Among 8 crystals that contain tellurium, the one with a mean nearest-neighbour distance of 2.64 Å, within 0.02 Å, was sought. The mean nearest-neighbour distance was calculated for one candidate at a time at the LDA level with SIESTA.

The table below summarizes the mean atomic mass of the candidates, which was known prior to the search.

| candidate | mean atomic mass (u) |
|---|---|
| Ga2Au2TeSe3 (P3m1) | 112 |
| Zn6TeS5 (P31m) | 57 |
| In2Te3 (P-3m1) | 122 |
| LiSbTe2 (Pmma) | 96 |
| WMo3Te7Se (P3m1) | 120 |
| BiSbTe3 (R-3m) | 143 |
| BiSbTe2Se (C2/m) | 133 |
| ScInGeTe4 (I-4m2) | 106 |

For crystals that contain tellurium, earlier results indicate that the mean nearest-neighbour distance is mostly larger when the mean atomic mass is higher. This relation was applied in selecting the candidates. Initially, BiSbTe3 was calculated, and its mean nearest-neighbour distance was found to be 3.06 Å. The result lay above the target. Accordingly, a candidate with a lower mean atomic mass was selected, namely LiSbTe2 (96 u), which gave 2.96 Å. Since the value exceeded the target, Zn6TeS5, with a lower mean atomic mass of 57 u, was calculated next, yielding 2.33 Å. The search did not yield the wanted crystal. According to the rule followed and the results collected, its mean atomic mass should lie between 57 u and 96 u. No candidate that remains untried has a mean atomic mass in this interval. The closest result was obtained for Zn6TeS5, for which 2.33 Å was computed.